**Dependence of the density of NiS (NiAs type) on the biaxial strain in the (0001) plane**

For NiS (NiAs type), the biaxial strain in the (0001) plane is varied until the calculated density equals 6.04 g/cm³ within 0.01 g/cm³. All runs use PET-OMAD-S in UPET. Calculations are available only at the settings -2.25, -1.5, -0.75 and 0 %.

A first calculation at −1.5 % gives a value of 5.98 g/cm³. At this stage the value was too low. It is known that stretching a crystal usually lowers its density. The search therefore turned to −2.25 %, and the result was 6.04 g/cm³. The result falls within the tolerance, which ends the search after two runs.